Search for a target elastic constant C44 among crystals of the WC type

Using PET-MAD-S 1.6 in UPET, the elastic constant C44 is calculated for candidates from a set of 10 crystals of the WC type, one after another, until one reaches 209 GPa within 6 GPa.

Earlier calculations give the formation energy of each candidate, as listed in the following table.

\begin{tabular}{lr}
\hline
candidate & formation energy (eV/atom) \\
\hline
WP & -0.403 \\
NbP & -1.115 \\
MoN & -0.438 \\
TiCu & 0.128 \\
TaP & -1.010 \\
TaN & -1.343 \\
VN & -1.393 \\
AuRu & 0.497 \\
MoP & -0.695 \\
NbN & -1.367 \\
\hline
\end{tabular}

Earlier results for crystals of the WC type show that those with a higher formation energy mostly have a lower elastic constant C44. This guides the choice of candidates.

1. The first calculation is made for WP and yields 159 GPa.
2. Because the last result is too low, the search moves to a crystal with a lower formation energy, namely TaP (-1.010 eV/atom). The result is 165 GPa.
3. The value falls short of the target. The next choice is VN, which has a lower formation energy of -1.393 eV/atom, and the calculation gives 241 GPa.
4. The last two results, joined by a straight line, indicate a formation energy of about -1.232 eV/atom. The next candidate is therefore TaN, whose formation energy of -1.343 eV/atom is closest, and the calculation gives 206 GPa.

That result is within the tolerance, so this is the crystal that was sought.